Goal: a shortest interatomic distance of 1.862 Å for SiC (P6_3mc), within 0.001 Å, set by biaxial strain in the plane normal to [001]. All runs are r2SCAN calculations in the unnamed code. Runs are possible only at -4.99, -4.49, -3.5, -1.66, -1.54, -0.9 and 0 %.

Starting at −3.5 % gives 1.835 Å. Stretching a crystal usually moves its atoms apart. As the value is too low, −1.66 % is the next setting to try. It gives 1.860 Å. A linear estimate from the last two runs puts the target at about −1.51 %. The run at −1.54 %, the closest setting, gives 1.862 Å. The result lies within the tolerance, and no further runs are needed.